Crystals that contain antimony screened by elastic constant C12

The question was which of 15 crystals that contain antimony had an elastic constant C12 of 27.47 GPa, within 2.00 GPa. It was answered by GFN1-xTB calculations in tblite, one candidate after another. Earlier calculations had already given the volume per atom for every candidate, as shown in the following table.

```
candidate	volume per atom (Å³)
Al3Ga3SbAs5 (P3m1)	23.57
Ir7Sb (Fm-3m)	14.16
Al5SbP4 (I-4)	21.86
B4SbP3 (P-43m)	13.06
In5SbP4 (I-4)	27.77
Ga2InSbN4 (P-42m)	14.12
Ga5SbAs4 (I-4m2)	25.05
AlGa3SbP3 (R3m)	23.41
Al4SbAsP2 (P-42m)	22.21
B5SbAs2P2 (R3m)	13.29
Al4SbAsP2 (I-42m)	22.16
AlGa4SbAs4 (I-4m2)	24.53
In4SbP3 (P-43m)	28.23
Al5SbAs2P2 (I-4m2)	22.08
Al2Ga4SbAs5 (P3m1)	24.06
```

Candidates were chosen using a trend seen in earlier results for crystals that contain antimony, where a larger volume per atom mostly came with a lower elastic constant C12. The search started from Al4SbAsP2 (P-42m), which gave 49.54 GPa. The result was above the target, and the next candidate was chosen with a larger volume per atom. This was Ga5SbAs4 (25.05 Å³), which gave 26.78 GPa. This crystal satisfied the target within the tolerance, and no further candidates were checked.